Among 10 crystals of space group R32, one with a band gap within 0.2 eV of 2.3 eV is sought. Calculations with LDA in VASP are run for one candidate at a time.

The following table lists the known mean atomic mass of each candidate.

```
candidate	mean atomic mass (u)
BaZrAl2O6	37.9
ScAlO3	24.0
Ru5Mo3	99.2
SrTiAl2O6	28.5
V3CN2	32.1
SiO2	20.0
SrZrAl2O6	32.9
Co5Mo3	72.8
SrHfAl2O6	41.6
HfAl2PbO6	53.6
```

Earlier results for crystals of space group R32 show that those with a higher mean atomic mass mostly have a smaller band gap. This guides the choice of candidates.

The first candidate is BaZrAl2O6, and its band gap comes out as 3.1 eV.

The result exceeds the target. Moving to a higher mean atomic mass, the next candidate is HfAl2PbO6 (53.6 u), which gives 2.3 eV.

Here the search is complete. This is the crystal that matches 2.3 eV.